Searching crystals that contain bromine for a chosen formation energy

Let's find which of 9 crystals that contain bromine reaches a formation energy of −0.847 eV/atom, within 0.070 eV/atom. The formation energy of each candidate comes from PBE in Quantum ESPRESSO, one at a time.

The table below lists the volume per atom for every candidate, taken from earlier calculations.

```
candidate  structure  volume per atom (Å³)
Cu5Br4Cl      I4/mmm                19.200
Na4Br3Cl       Pm-3m                26.533
RbCaIBr2        Pmma                40.870
Mg2PBr          P3m1                23.437
KBr        rock salt                37.286
Cu3Br4F2      I4/mmm                23.421
Rb2SnBr6       Fm-3m                36.961
Tl3BrF2        P-6m2                27.047
Hg2PBr          P3m1                27.212
```

So for crystals that contain bromine, the earlier results suggest a rule: when the volume per atom is larger, the formation energy is mostly lower. We use that to pick candidates.

For the first run we take Tl3BrF2 and get −1.392 eV/atom.

Since that's too low, we look for a smaller volume per atom. For Cu5Br4Cl the volume per atom is 19.200 Å³, and the result is −0.145 eV/atom.

If we draw a straight line through the last two points, the target sits at a volume per atom near 23.617 Å³. The closest remaining candidate is Mg2PBr, at 23.437 Å³, which gives −0.988 eV/atom.

A straight line through the last two results puts the target at a volume per atom of about 22.728 Å³. Of the crystals left, Cu3Br4F2 comes nearest with 23.421 Å³, and it gives −0.708 eV/atom.

Think of it as an interval on the number line, from 23.421 Å³ to 23.437 Å³. That's where the volume per atom ought to be, given the results and the rule behind the search. Every untried candidate lies outside it. The nearest point we actually reached is Cu3Br4F2, at −0.708 eV/atom, so the search ends there.